## Search among films that contain platinum for a given surface energy

Problem: which of 12 films that contain platinum has a surface energy of 1.16 J/m², within 0.05 J/m²? The surface energy is calculated with MEAM in LAMMPS 22 Jul 2025, one candidate at a time. The following table lists the mean nearest-neighbour distance of each candidate, known from earlier calculations.

| candidate | crystal structure | film | mean nearest-neighbour distance (Å) |
|---|---|---|---|
| VPt2(010) | Immm | 9.6 Å | 2.6789 |
| Cu3Pt(111) | Cu3Au type | 4.2 Å | 2.5469 |
| FePt3(111) | Cu3Au type | 8.9 Å | 2.6961 |
| Cu2Pt(001) | I4/mmm | 14.7 Å | 2.5753 |
| Cu6Pt(100) | C2/m | 4.3 Å | 2.4318 |
| Ni6Pt(100) | C2/m | 10.0 Å | 2.4914 |
| Ni3Pt2(100) | C2/m | 3.7 Å | 2.5136 |
| CuPt3(110) | Pmmm | 9.0 Å | 2.6789 |
| TiPt8(001) | I4/mmm | 5.9 Å | 2.7346 |
| Al2Pt(111) | antifluorite | 10.2 Å | 2.5439 |
| Al3Pt2(10-10) | P-3m1 | 10.9 Å | 2.5379 |
| PtMo(001) | Pmma | 9.8 Å | 2.7204 |

For films that contain platinum, earlier results indicate that the surface energy is mostly higher where the mean nearest-neighbour distance is larger. The choice of candidates follows this trend.

1. We start with PtMo(001). The result is 2.14 J/m².
2. Since the value exceeds the target, we move to a smaller mean nearest-neighbour distance and take Al2Pt(111), whose mean nearest-neighbour distance is 2.5439 Å. The result is 0.56 J/m².
3. A straight line through the last two results puts the target at a mean nearest-neighbour distance of about 2.6109 Å. Of the remaining candidates, Cu2Pt(001) comes nearest (2.5753 Å). It gives 1.18 J/m².

This crystal meets the target 1.16 J/m² within the tolerance, so it is the one sought. The search ends after three runs.